The biaxial strain in the (001) plane is sought at which the volume per atom of SiS2 (I-42d) comes to 22.896 Å³, within 0.030 Å³. The volume per atom is calculated with PBE in VASP. Runs can be made only at -0.8, 0, +0.8 and +1.6 %.

At 0 %, the first run gives 23.104 Å³.

It is known that stretching a crystal usually gives it more volume. With the value too high, the search moves to -0.8 %, which gives 22.917 Å³. The result lies within the tolerance around the target 22.896 Å³. The search stops after two runs.